## Finding the biaxial strain in the (001) plane that gives C (diamond) a target volume per atom

The goal is a volume per atom of 5.623 Å³, within 0.020 Å³, for C (diamond), and the setting we vary is the biaxial strain in the (001) plane. All runs use PBE in ABINIT. Because runs can only be done at -1.6, -0.8, 0, +0.8 and +1.6 %, the question has to be settled at one of these settings.

At 0 %, the first calculation yields 5.707 Å³.

Our current value is too high. Physics points the way here: stretching a crystal usually gives it more volume. Following that, we moved to −1.6 % and obtained 5.547 Å³.

Fitting a straight line through the two most recent results gives about −0.84 %, and the nearest setting, −0.8 %, yields 5.627 Å³.

The result is within the tolerance, which completes the search after three runs.